## Choice of the pressure for a given mean nearest-neighbour distance of TiH2 (fluorite)

We search for the pressure that brings the mean nearest-neighbour distance of TiH2 (fluorite) to 1.8704 Å ± 0.0020 Å. All runs use LDA in Quantum ESPRESSO. Calculations can be done at 0, 3, 6 and 9 GPa only.

The first run, at 0 GPa, gives 1.8806 Å. The last result is too high, and pressure usually brings the atoms closer together. The next setting is 3 GPa. It yields 1.8695 Å. This value is within the tolerance of the target. The search took two runs in total. By interpolation, a value of exactly 1.8704 Å corresponds to about 2.76 GPa.